The task is set for TaCo3Ni3Mo (Pm). At which biaxial strain in the (001) plane does its volume per atom come to 11.576 Å³, within 0.020 Å³? Calculations with PBE in VASP are used to answer this. Available settings: -2.25, -1.5, -0.75 and 0 %. No other settings can be run.

A first run at -0.75 % gives 11.787 Å³.

-1.5 % is chosen next. The reason is that the current value is too high and stretching a crystal usually gives it more volume. The run at -1.5 % gives 11.682 Å³.

The target is placed at about -2.26 % by a straight line through the last two runs. The run at -2.25 %, the nearest setting, gives 11.582 Å³.

The tolerance is met, so no further runs are needed.